**Ge2TeSe (single layer): finding the biaxial strain in its plane that gives the wanted electron affinity**

Using LDA in CP2K 2026.2, I searched for the biaxial strain in its plane at which Ge2TeSe (single layer) has an electron affinity of 3.838 eV, to within 0.010 eV. The available runs cover 0, +1.5, +3 and +6 % and nothing in between.

I start at +1.5 % and get 3.865 eV. The value is too high. With a single run I cannot tell the direction, so I make a second run at +6 %, which gives 4.115 eV. Wrong direction. At 0 %, on the other side, the result is 3.806 eV. The search ends without a match. The target, 3.838 eV, falls between the results for the neighbouring settings 0 % and +1.5 %, and neither of them is close enough. I list +1.5 % as the nearest, with 3.865 eV. Interpolating linearly between the two, I would expect the target at about +0.8 %.